Strain normal to the plane of ScIn3Cu4O8 (C2/m) as a function of biaxial strain in the (001) plane

The question is which biaxial strain in the (001) plane gives ScIn3Cu4O8 (C2/m) a strain normal to the plane of 0.9 %, allowing 0.2 %. It is settled by MACE-MPA-0 calculations in MACE 0.3.16. The data cover the settings -1.6, -0.8, +0.8 and +1.6 % and no others.

A first calculation at +0.8 % returns -0.8 %. The value so far is too low. Since a crystal that is stretched in a plane usually gets thinner across it, the next setting is -1.6 %, on the side this points to. It gives 1.7 %. Drawing a straight line through the two latest results puts the target near -0.83 %. At -0.8 %, the nearest setting, the result is 0.8 %. The search is complete after three runs, since the result lies within the tolerance.

Listed in order of execution, the runs are as follows.

| strain (%) | normal strain (%) |
|---|---|
| 0.8 | -0.8 |
| -1.6 | 1.7 |
| -0.8 | 0.8 |